**Finding the strain along [001] under uniaxial stress that gives Fe5Co4Ni3Pt2 (P4mm) a target transverse strain**

The task is to find the strain along [001] under uniaxial stress at which Fe5Co4Ni3Pt2 (P4mm) has a transverse strain of 0.634 %, to within 0.100 %. The calculations use EAM in LAMMPS 22 Jul 2025. Keep in mind that runs are possible only at -3, -1.5, +1.5 and +3 %.

At +3 %, the starting point, the result is -1.277 %.

So far the result is too low. We know that a crystal that is stretched in one direction usually shrinks across it, and this tells us which side to move to. The next setting is -1.5 %, and it gives 0.640 %. This is close enough to 0.634 %, so the search is complete after two runs.